Problem: find a crystal among 9 films with (11-20) faces that contain selenium with an electron affinity of 4.43 eV, within 0.05 eV. Method: calculate the electron affinity with PBEsol in Quantum ESPRESSO, candidate by candidate.

We begin from earlier calculations, which give the following band gap for the candidates.

```
candidate	crystal structure	film	band gap (eV)
Sn2Pb3Se4S(11-20)	R3m	8.5 Å	0.82
Hg3Te2Se(11-20)	P3m1	9.0 Å	0.55
Zn5SeS4(11-20)	R3m	3.8 Å	2.88
MgPbSeS(11-20)	R3m	8.0 Å	1.74
MnHgSeS(11-20)	P3m1	8.3 Å	0.24
LaSeF(11-20)	P6_3/mmc	6.3 Å	1.80
Zn2TeSe(11-20)	R3m	4.1 Å	2.40
Zn3Cd2SeS4(11-20)	R3m	7.9 Å	1.88
CdPbSeS(11-20)	R3m	6.0 Å	1.40
```

The choice is guided by earlier results for films with (11-20) faces that contain selenium, in which a larger band gap mostly comes with a smaller electron affinity. The search starts with CdPbSeS(11-20), which gives 3.61 eV. To bring the value up, we pick a crystal whose band gap is smaller: MnHgSeS(11-20), at 0.24 eV. The result is 4.65 eV. A linear estimate based on the last two results points to a band gap of about 0.49 eV. We take Hg3Te2Se(11-20), whose band gap of 0.55 eV is closest among those left, and get 4.45 eV. This crystal meets the target of 4.43 eV within the tolerance, so it is the one we wanted.